Calculations with PBEsol in ABINIT 10.8.3 serve to determine the strain along [111] under uniaxial stress at which BaTiO3 (cubic perovskite) reaches a volume per atom of 12.76 Å³, within 0.02 Å³. Calculations can be carried out only at the following settings: -3, -1.5, 0, +1.5 and +3 %.

At 0 %, the first run gives 12.54 Å³.

Physically, stretching a crystal usually gives it more volume. The value so far being too low, the next run uses +1.5 % and produces 12.65 Å³.

From a linear estimate through the last two runs, the target lies near +3.0 %. The run at +3 %, the closest available, gives 12.76 Å³.

This is within the tolerance of the target, and the search ends.